Finding the thickness of a film with (101) faces at which BaSrH4 (P4/mmm) reaches a target band gap

To answer at which thickness of a film with (101) faces the band gap of BaSrH4 (P4/mmm) reaches 2.6 eV within 0.1 eV, runs with PBEsol in SIESTA 5.4.2 are carried out. Within this work, runs are possible at 3.5, 7.1, 10.6 and 14.1 Å and at no other settings.

The first run, at 10.6 Å, gives 1.4 eV. This is too low, and a single run does not show which way to go, so a second run is made at 7.1 Å. It gives 2.0 eV.

Moving on in the same direction, the next run is at 3.5 Å and gives 2.7 eV. With this value inside the tolerance, the search is complete after three runs.